**Looking through crystals of space group Pm-3m for the right mean nearest-neighbour distance**

To find which of 14 crystals of space group Pm-3m has a mean nearest-neighbour distance within 0.0400 Å of 2.5582 Å, I calculated the candidates in turn with optB88-vdW, using SIESTA 5.4.2.

Here are the candidates with their mean atomic mass, which I had beforehand:

```
candidate  mean atomic mass (u)
Mg4Se3S                      46
Ta3WC4                       97
Te                          128
Li8S3O                       14
Y4Bi3Sb                     138
Si                           28
Pb4Se3S                     137
Li3AgCl4                     34
Ca3SnO                       51
Li8SO3                       11
Cd3SnO                       94
SnPb3O                      151
BaSr3O4                      58
Sn4Se3S                      93
```

Among crystals of space group Pm-3m, a higher mean atomic mass has mostly gone with a larger mean nearest-neighbour distance in earlier results. I let that steer which candidate to try. For SnPb3O, my first calculation, I got 2.7762 Å. That was too high. I tried Te next, with a mean atomic mass of 128 u, which is lower, and found 3.2269 Å. The result for Te moved away from the target, against the rule of thumb, so the mean atomic mass clearly isn't all that counts. I carried on with the search. A result that high called for a lower mean atomic mass. The next candidate, Li3AgCl4, with a mean atomic mass of 34 u, gave 2.6732 Å. The last two points, on a straight line, suggest a mean atomic mass of about 14 u. Among those left, Li8S3O is nearest with 14 u. It came out at 2.2855 Å. A straight line through the last two results puts the target at a mean atomic mass of about 28 u. Of the crystals left, Si comes nearest (28 u), and it gave 2.5741 Å. So this is the crystal I was looking for, and I stopped after five runs.